This search goes through 12 films that contain zinc to find one with an electron affinity of 4.2 eV, within 0.1 eV. The electron affinity is calculated for one candidate at a time, using r2SCAN in VASP 6.6.1. These calculations start from structures that had already been relaxed with PBE.

We start from the band gap of the candidates, which earlier calculations have already provided.

\begin{tabular}{lrrr}
\hline
candidate & crystal structure & film & band gap (eV) \\
\hline
ZnCdSeS(11-20) & P3m1 & 8.2 Å & 2.247 \\
Zn4SeS3(10-10) & – & 13 Å, Se at the surface & 2.194 \\
ZnAs(001) & Pbca & 7.6 Å & 1.135 \\
Zn2Hg3Te4Se(010) & Cm & 4.5 Å & 1.837 \\
ZnO(10-10) & wurtzite & 8.5 Å & 1.378 \\
MgZnO2(11-20) & R3m & 6.5 Å & 2.485 \\
ZnSe(110) & zinc blende & 16.2 Å & 2.046 \\
Ca2Zn2SeS3(11-20) & P3m1 & 6.3 Å & 2.885 \\
Mg3Zn2O5(110) & I4/mmm & 8.6 Å & 2.637 \\
ZnSiN2(11-20) & R3m & 9.3 Å & 1.451 \\
Zn3TeSe2(10-10) & – & 10 Å, Te at the surface & 1.508 \\
ZnS(11-20) & R3m & 7.7 Å & 3.090 \\
\hline
\end{tabular}

To choose among the candidates, we lean on earlier results for films that contain zinc. In those, a larger band gap mostly came with a smaller electron affinity.

Starting with Zn2Hg3Te4Se(010), we get 3.7 eV. Since that falls short, we go for a smaller band gap. ZnO(10-10), with a band gap of 1.378 eV, gives 4.7 eV. A straight line through the last two results puts the target at a band gap of about 1.607 eV. Of the candidates left, Zn3TeSe2(10-10) comes nearest (1.508 eV), and it gives 3.6 eV. A linear estimate based on the last two results lands at a band gap of about 1.437 eV. The nearest remaining candidate, ZnSiN2(11-20) (1.451 eV), gives 4.1 eV. The result falls inside the tolerance, so this crystal is the one we were after.